At which biaxial strain in the (001) plane does the birefringence of NbCu3S4 (P-43m) reach 0.0000, within 0.0010? We answer this with PBEsol calculations in VASP. The available settings are -1.2, 0, +1.2 and +2.4 %. No other settings can be run.

At +2.4 %, the first run gives -0.0154. The first run was at an end of the available range, and the result came out too low. This leaves settings on one side only. The next choice is 0 %, which gives 0.0000. The target is met within the tolerance, and the search is complete.